We look for the pressure that brings the mean nearest-neighbour distance of ZnCdW2O8 (P2) to 1.9240 Å, allowing a deviation of 0.0020 Å. The runs are PET-OMat-S calculations carried out in UPET 0.3.1. Calculations are available only at 0, 5, 10 and 20 GPa, so the answer has to be chosen from among these settings.

At 0 GPa, the first run gives a value of 1.9345 Å. The result up to now is too high. It is known that pressure usually brings the atoms closer together, so the setting should be changed in that sense, and we therefore try 5 GPa, obtaining 1.9234 Å. This meets the target of 1.9240 Å: at 5 GPa the result is 1.9234 Å, after two runs in all.